Search over 12 crystals of four elements for a maximum zone-centre phonon frequency without LO shift of 801.04 cm⁻¹, within 20.00 cm⁻¹. Method: SevenNet-l3i5. Program: SevenNet. One candidate per run.

The mean atomic mass of each candidate is already known:

\begin{tabular}{lr}
\hline
candidate & mean atomic mass (u) \\
\hline
Bi4PClO4 (C2/m) & 96.63 \\
LuFe6Si3Ge3 (P-6m2) & 62.48 \\
Ti2Al3N3O4 (I-4m2) & 23.56 \\
Zn3CdHgSe5 (Imm2) & 90.40 \\
Al2CuAuO4 (P-6m2) & 47.31 \\
ZrHfTi2N4 (C2/m) & 52.68 \\
Ta3V3C2N (P3) & 81.52 \\
NaScZr2O6 (I-42m) & 34.64 \\
TiTaSiC3 (Imm2) & 48.82 \\
Zr2HfPb3O9 (P4/mmm) & 75.10 \\
SrTi2SnO6 (Amm2) & 39.81 \\
HfMoSiC (R3m) & 78.63 \\
\hline
\end{tabular}

For crystals of four elements, earlier results indicate that the maximum zone-centre phonon frequency without LO shift is mostly lower where the mean atomic mass is higher. The search uses this to decide which candidate to try.

Starting with SrTi2SnO6 gives a maximum zone-centre phonon frequency without LO shift of 662.33 cm⁻¹. Too low. Next is a crystal with a lower mean atomic mass, Ti2Al3N3O4 at 23.56 u. Result: 941.89 cm⁻¹. A straight line through the last two results puts the target at a mean atomic mass of about 31.75 u. Of the candidates left, NaScZr2O6 comes nearest, with 34.64 u. It gives 803.49 cm⁻¹. With 803.49 cm⁻¹, NaScZr2O6 is close enough to 801.04 cm⁻¹. The search ends after three runs.